Finding the thickness of a film with (010) faces that gives OsP2 (Pnnm) a chosen ionisation energy

Goal: an ionisation energy of 5.284 eV for OsP2 (Pnnm), within 0.020 eV, by choosing the thickness of a film with (010) faces. Method: r2SCAN, run in VASP. Runs are available only at 5.9, 8.8, 11.8 and 14.7 Å.

The first run, at 8.8 Å, gives 5.391 eV.

The value lies above the target. One point does not fix the direction. So we try 14.7 Å next, which gives 5.600 eV.

The last step went the wrong way. So the next run is at 5.9 Å, on the other side. It gives 5.279 eV.

The result is close enough to 5.284 eV. The search is complete after three runs.

All runs so far are collected below in the order in which they were carried out.

```
thickness (Å),ionisation energy (eV)
8.8,5.391
14.7,5.600
5.9,5.279
```